Among 9 crystals that contain zinc, one with a bulk modulus of 70.33 GPa, within 5.00 GPa, is sought. The bulk modulus is calculated for one candidate after another with PBEsol in the unnamed code. Values of the formation energy, obtained in earlier calculations, are given for each candidate in the following table.

```
candidate,formation energy (eV/atom)
Zn2AlAuTe4 (I-42m),-0.316
Zn5Cd2S7 (R3m),-0.752
Zn3HgTe3S (Pmm2),-0.381
TiZn2GeO6 (R3),-2.017
ZnBe2CdTe4 (Cm),-0.340
MgZn3O4 (P4/mmm),-1.713
ZnCdSn2As2P2 (P1),-0.123
ScZnAlO4 (Imma),-2.793
Mg2Zn3CdO6 (R3),-1.780
```

Among crystals that contain zinc, a lower bulk modulus is mostly seen where the formation energy is higher, according to earlier results. This guides the selection.

Mg2Zn3CdO6 is calculated first and yields 126.28 GPa. The value lies above the target. The next candidate, Zn5Cd2S7, has a higher formation energy (-0.752 eV/atom) and yields 71.73 GPa. The crystal sought is thus found after two runs.